## Matching a wanted estimated Vickers hardness within crystals that contain indium

The task: find, among 13 crystals that contain indium, a crystal whose estimated Vickers hardness is 6.0 GPa within 0.1 GPa. We run r2SCAN in GPAW, one candidate at a time. The table shows the bulk modulus of every candidate, taken from earlier calculations.

\begin{tabular}{lrr}
\hline
candidate & structure & bulk modulus (GPa) \\
\hline
In4SbAs3 & P-43m & 53.81 \\
AlIn2P3 & I-4m2 & 76.04 \\
GaIn2Sb2As & Imm2 & 51.05 \\
In3As2P & I-4m2 & 61.62 \\
In4SbP3 & P-43m & 61.27 \\
GaIn2AsP2 & Imm2 & 70.95 \\
In3AsP2 & Imm2 & 65.56 \\
InSb & wurtzite & 42.16 \\
In2AsP & Pmn2\_1 & 63.96 \\
Ga2InSb3 & P3m1 & 49.00 \\
InAlSb2 & P3m1 & 49.35 \\
Al3InP4 & P-43m & 85.90 \\
GaIn3As4 & P-43m & 61.44 \\
\hline
\end{tabular}

Among crystals that contain indium, a higher bulk modulus has mostly gone with a higher estimated Vickers hardness in earlier results. That guides which candidate we try.

The first calculation, for Al3InP4, gives an estimated Vickers hardness of 7.0 GPa. Too high, which points to a lower bulk modulus. GaIn2AsP2, at 70.95 GPa, gives 5.8 GPa. A straight line through the last two results puts the target at a bulk modulus of about 73.44 GPa. The nearest remaining candidate is AlIn2P3, at 76.04 GPa, and it gives 5.9 GPa. This is the crystal we were after, found after three runs.